### A search among crystals with the spinel structure for a given band gap

The question here is which of 15 crystals with the spinel structure has a band gap of 2.29 eV, within 0.10 eV, where the band gap is calculated with PBEsol in CP2K 2026.2 one candidate at a time.

The table below collects the formation energy for every candidate, taken from earlier calculations.

```
candidate  formation energy (eV/atom)
LiTi2O4                         -2.96
Ni2CuTe4                        -0.10
LiTi2Se4                        -1.13
MnGa2O4                         -1.81
ZnGa2O4                         -1.84
MnAl2O4                         -2.64
CaTi2S4                         -1.51
Ge2SiN4                         -0.37
ZnAl2O4                         -2.69
Sc2ZnO4                         -3.01
Cr2HgS4                         -0.70
Ni2AgTe4                        -0.07
ZnIn2O4                         -1.54
LiTi2Te4                        -0.80
Al2HgS4                         -0.92
```

Earlier results for crystals with the spinel structure show that those with a higher formation energy mostly have a smaller band gap, and this guides which candidate to try next. Starting with Cr2HgS4, the band gap is 0.00 eV. Because the result is too low, we choose MnAl2O4 next, whose formation energy of -2.64 eV/atom is lower. Its value is 2.28 eV. Since the result agrees with the target value, 2.29 eV, within the tolerance, this is the crystal we wanted.